### A target mean nearest-neighbour distance among crystals that contain vanadium

Here we search among 14 crystals that contain vanadium for one with a mean nearest-neighbour distance of 1.83 Å, within 0.02 Å. Each candidate is calculated in turn with AM05 in SIESTA. Each candidate comes with a known mean atomic mass, as listed below.

```json
[
  {"candidate": "NbVN2 (P-6m2)", "mean atomic mass (u)": 42.97},
  {"candidate": "VZn3 (Cu3Au type)", "mean atomic mass (u)": 61.77},
  {"candidate": "HfTiVN3 (P3m1)", "mean atomic mass (u)": 53.22},
  {"candidate": "VC (rock salt)", "mean atomic mass (u)": 31.48},
  {"candidate": "Li2NbVO6 (Amm2)", "mean atomic mass (u)": 25.37},
  {"candidate": "VGeH (P-6m2)", "mean atomic mass (u)": 41.53},
  {"candidate": "VPbS2 (P6_3/mmc)", "mean atomic mass (u)": 80.57},
  {"candidate": "V4Ge5Sn (I-4)", "mean atomic mass (u)": 68.56},
  {"candidate": "TiVMoN3 (Imm2)", "mean atomic mass (u)": 39.46},
  {"candidate": "VTe (Cmcm)", "mean atomic mass (u)": 89.27},
  {"candidate": "TaVSe5 (P2/m)", "mean atomic mass (u)": 89.54},
  {"candidate": "HfVSi2 (Pmn2_1)", "mean atomic mass (u)": 71.40},
  {"candidate": "V2W3C2N3 (Pm)", "mean atomic mass (u)": 71.94},
  {"candidate": "ZrTi2V2N5 (Immm)", "mean atomic mass (u)": 35.89}
]
```

To choose the next candidate, we rely on a trend seen in earlier results for crystals that contain vanadium: a higher mean atomic mass mostly comes with a larger mean nearest-neighbour distance.

The first candidate is V2W3C2N3, and its mean nearest-neighbour distance comes out as 2.12 Å. To bring the result down, we choose HfTiVN3, whose mean atomic mass is lower at 53.22 u. The calculation gives 2.12 Å. The value is too high. VC has a lower mean atomic mass, namely 31.48 u, so it comes next, giving 2.06 Å. The result is above the target, so we pick a crystal with a lower mean atomic mass. Li2NbVO6, at 25.37 u, gives 1.82 Å. With this result inside the tolerance, the search has found its crystal after four runs.